**A search among crystals that contain phosphorus for a chosen shear modulus**

Here the question is which of 11 crystals that contain phosphorus reaches a shear modulus of 46 GPa, give or take 1 GPa. The shear modulus is computed for one candidate at a time, with WC in SIESTA 5.4.2. The mean nearest-neighbour distance of each candidate is known from earlier calculations and is listed in the table below.

| candidate | structure | mean nearest-neighbour distance (Å) |
|---|---|---|
| Li3P | P6_3/mmc | 2.4917 |
| InP | wurtzite | 2.5603 |
| TaNbP2O10 | P4mm | 1.6242 |
| In6SbAs2P3 | P31m | 2.6017 |
| Al2AsP | R3m | 2.4055 |
| Ga4Sb3P | P-43m | 2.5223 |
| GaInP2 | P-4m2 | 2.4345 |
| GaP | zinc blende | 2.3707 |
| Al3InP4 | P-43m | 2.4070 |
| AlInP2 | P-4m2 | 2.4332 |
| InP | zinc blende | 2.5619 |

We can use a trend from earlier results for crystals that contain phosphorus: those with a larger mean nearest-neighbour distance mostly show a lower shear modulus.

1. First, GaInP2 is calculated, with a result of 39 GPa.
2. The value is too low. GaP, whose mean nearest-neighbour distance is smaller at 2.3707 Å, comes next and gives 54 GPa.
3. From a straight line through the two most recent results, the target corresponds to a mean nearest-neighbour distance of about 2.4047 Å. The closest remaining crystal is Al2AsP (2.4055 Å), with a result of 42 GPa.

The outcome of this search is negative. Based on the results in hand and on the rule that steered the choice of candidates, we expected the right crystal to have a mean nearest-neighbour distance somewhere between 2.3707 Å and 2.4055 Å. The remaining candidates all lie outside that range, so no further run was set up. Of the crystals computed, Al2AsP gave the nearest value, 42 GPa.